For PbTiO3 (P4mm), we seek the strain along [001] under uniaxial stress at which the volume per atom comes to 12.47 Å³ within 0.01 Å³, using revTPSS calculations in VASP 6.6.1. Calculations are available only at -1.5, -0.75, 0, +0.75 and +1.5 %, so the answer must be chosen from these settings.

In the first run, at 0 %, the value obtained is 12.52 Å³.

It is known that stretching a crystal usually gives it more volume. The present value is too high, so the search moves to -0.75 % and obtains 12.47 Å³. This agrees with the target of 12.47 Å³ within the tolerance, so the search ends after two runs.